### Finding the biaxial strain in the (001) plane that gives CdTe (zinc blende) a chosen mean nearest-neighbour distance

The task: find the biaxial strain in the (001) plane at which CdTe (zinc blende) has a mean nearest-neighbour distance of 2.8019 Å, within 0.0010 Å. We calculate with PBEsol in VASP. The answer has to come from a fixed set of settings, because runs are possible only at -2, -1, 0, +1 and +2 %.

At +1 %, our first run yields 2.8178 Å. So far the result is too high. We know that stretching a crystal usually moves its atoms apart. This points us to -1 %, and the run there gives 2.8057 Å.

A straight line through the last two runs reaches the target at about -1.6 %. The nearest available setting is -2 %, which gives 2.7998 Å. Settings -2 % and -1 % are neighbours, and their results bracket 2.8019 Å. Neither result is close enough. We report -2 % as the closest, at 2.7998 Å, and a linear interpolation puts the target near -1.6 %.